Of 12 crystals that contain tellurium, one is sought whose elastic constant C33 is 102.85 GPa, within 1.00 GPa. Runs use Stillinger-Weber in LAMMPS 22 Jul 2025, one candidate after another. The table lists the volume per atom for each candidate, taken from earlier calculations.

```
candidate           volume per atom (Å³)
Zn5Te4Se (R3m)                     27.19
Cd5HgTeSe5 (P3m1)                  28.74
ZnHg3Te2S2 (P3m1)                  27.75
Zn3HgTe4 (P6_3mc)                  29.62
ZnCd4Te5 (R3m)                     32.73
Zn4TeSeS2 (P3m1)                   22.91
ZnCd7Te8 (P3m1)                    33.19
CdHg2Te2S (P3m1)                   30.57
Cd3HgTe2Se2 (P3m1)                 30.70
Zn2Hg2TeSe2S (R3m)                 25.79
Cd4TeSeS2 (P-4m2)                  27.63
ZnCd4Te3Se2 (R3m)                  30.27
```

In earlier results for crystals that contain tellurium, the elastic constant C33 was mostly lower where the volume per atom was larger. This rule, limited to crystals that contain tellurium, informs the selection.

First candidate: ZnCd4Te3Se2. It gives 88.62 GPa. The result falls short. Choosing a smaller volume per atom leads to Cd4TeSeS2 (27.63 Å³), which gives 88.56 GPa. Cd4TeSeS2 does not follow the guide: its result is further off. Volume per atom alone does not decide the matter, and the search continues. Since the value is too low, Zn5Te4Se is chosen for its smaller volume per atom of 27.19 Å³. Its result is 97.55 GPa. Since the value is too low, Zn2Hg2TeSe2S is chosen for its smaller volume per atom of 25.79 Å³. Its result is 103.46 GPa. This is the crystal that was looked for, so the search ends here.